**A search for a given effective hole mass among crystals that contain aluminium**

We search 14 crystals that contain aluminium for an effective hole mass of 0.516 mₑ, within 0.090 mₑ, using rVV10 calculations in the unnamed plane-wave code, one candidate after another. The table below lists the minimum direct gap of every candidate, taken from earlier calculations.

```json
[
  {"candidate": "RbKAl2Br8", "structure": "Cmmm", "minimum direct gap (eV)": 2.0},
  {"candidate": "Al2Se5", "structure": "C2/m", "minimum direct gap (eV)": 1.4},
  {"candidate": "AlB5P6", "structure": "P-62m", "minimum direct gap (eV)": 0.7},
  {"candidate": "AlBN2", "structure": "P-3m1", "minimum direct gap (eV)": 2.0},
  {"candidate": "AlBAs2", "structure": "Amm2", "minimum direct gap (eV)": 0.7},
  {"candidate": "RbKAl2H8", "structure": "Cmmm", "minimum direct gap (eV)": 2.7},
  {"candidate": "AlBP2", "structure": "Amm2", "minimum direct gap (eV)": 0.9},
  {"candidate": "Al2TeSe", "structure": "R3m", "minimum direct gap (eV)": 1.0},
  {"candidate": "Al2PN", "structure": "P-6m2", "minimum direct gap (eV)": 1.0},
  {"candidate": "AlGaS2Br2", "structure": "Pmm2", "minimum direct gap (eV)": 1.4},
  {"candidate": "Al2GaB3N6", "structure": "P-6m2", "minimum direct gap (eV)": 1.6},
  {"candidate": "AlGa2In3Se3S3", "structure": "Cm", "minimum direct gap (eV)": 0.4},
  {"candidate": "AlB5As6", "structure": "P-62m", "minimum direct gap (eV)": 0.6},
  {"candidate": "AlBPN", "structure": "P-6m2", "minimum direct gap (eV)": 0.8}
]
```

The choice is guided by earlier results for crystals that contain aluminium, where a larger effective hole mass is mostly found together with a larger minimum direct gap.

Starting with AlBAs2, the result is 0.714 mₑ. With the value above the target, AlB5As6 is chosen for its smaller minimum direct gap of 0.6 eV. It yields 0.544 mₑ. That is within the tolerance, so this crystal is the answer, found after two runs.